Which share of Sr replaced by Mg brings the lattice parameter a of SrO (rock salt) to 4.834 Å? We accept results within 0.030 Å. Each run is done with LAMMPS at the rigid-ion Morse level. Only the settings 0, 25, 50 and 75 % are available for runs.

Starting point: 25 %. This gives 5.001 Å.

The value is above the target. To find the direction, a second run is made at 50 %. The result is 4.818 Å. That is within the tolerance of the target. The search ends here.